Our task is to find a crystal. It should have a maximum gap near the Fermi level of 3.285 eV, within 0.100 eV. The candidates are 10 cadmium-doped crystals, and we calculate them one by one with HSE06 in the unnamed code.

Here is a table of the distance to the site's neighbours for all candidates. The values come from earlier calculations.

| candidate | crystal structure | defect | mean distance to neighbours (Å) |
|---|---|---|---|
| Cs3K2AgSb2 | R-3m | Cd-doped, cell of 32 atoms | 2.72 |
| GaCuTe2 | I-42d | Cd-doped, cell of 40 atoms | 2.79 |
| InAs | wurtzite | Cd-doped, cell of 36 atoms | 2.64 |
| ZnGa2O4 | spinel | Cd-doped, cell of 56 atoms | 2.11 |
| Y2ZnNiO6 | R-3 | Cd-doped, cell of 40 atoms | 2.22 |
| Cu2SiS3 | Cmc2_1 | Cd-doped, cell of 36 atoms | 2.53 |
| ZnAg2I4 | Pmn2_1 | Cd-doped, cell of 28 atoms | 2.81 |
| MgGa2SiN4 | I-42m | Cd-doped, cell of 40 atoms | 2.17 |
| MgHg3Te4 | I-42m | Cd-doped, cell of 32 atoms | 2.84 |
| ZnCu2SiS4 | Pmn2_1 | Cd-doped, cell of 32 atoms | 2.53 |

Earlier results for cadmium-doped crystals show a trend. Those with a larger distance to the site's neighbours mostly have a smaller maximum gap near the Fermi level. We use this to guide our choice. We start with Cd-doped ZnGa2O4. The calculation gives 4.233 eV. The target is lower than this. We move to a crystal with a larger distance to the site's neighbours. That is Cd-doped Y2ZnNiO6, at 2.22 Å. The result is 2.431 eV. A straight line through the last two results puts the target at a distance to the site's neighbours of about 2.17 Å. Of the remaining candidates, Cd-doped MgGa2SiN4 comes nearest (2.17 Å), and it gives 3.259 eV. The result for Cd-doped MgGa2SiN4 is 3.259 eV. That lies within the tolerance. The search ends here.